## Screening crystals that contain phosphorus for a target transverse speed of sound

In this protocol the transverse speed of sound of 16 crystals that contain phosphorus is calculated one crystal after the other with PET-MAD-S 1.6 in UPET 0.3.1 until one of them reaches 2.807 km/s within 0.100 km/s. The table below gives, for each candidate, the volume per atom obtained in earlier calculations.

| candidate | volume per atom (Å³) |
|---|---|
| B3SbP2 (Imm2) | 13.5 |
| GaIn3P4 (Cm) | 24.3 |
| Al2SbP (P-4m2) | 24.7 |
| AlInSbP (Pmm2) | 27.2 |
| GaIn3Sb3P (Pmm2) | 30.9 |
| LiPSe2 (Cc) | 21.9 |
| AlIn4Sb2P3 (R3m) | 28.0 |
| Cs4Ca4SbAs2P (I4mm) | 38.2 |
| GaBP2 (P-4m2) | 15.6 |
| Ga2InSbAsP (Pmm2) | 25.5 |
| WP (I4_1md) | 14.4 |
| La4SbP3 (Pm-3m) | 29.3 |
| GaB5P6 (P31m) | 12.9 |
| Ca3PI3 (Pm-3m) | 33.6 |
| K2Sn2SbP (P3m1) | 33.0 |
| Al2In8Sb3AsP6 (Pm) | 27.4 |

Since earlier results for crystals that contain phosphorus show a lower transverse speed of sound mostly accompanying a larger volume per atom, this relation serves as a guide in the search.

As the first candidate we take Al2In8Sb3AsP6. Its transverse speed of sound comes out at 2.354 km/s.

Because the last result is too low, we move to GaIn3P4, whose volume per atom of 24.3 Å³ is smaller. The calculation yields 2.741 km/s.

With this value inside the tolerance, the crystal sought has been found, and the search ends after two runs.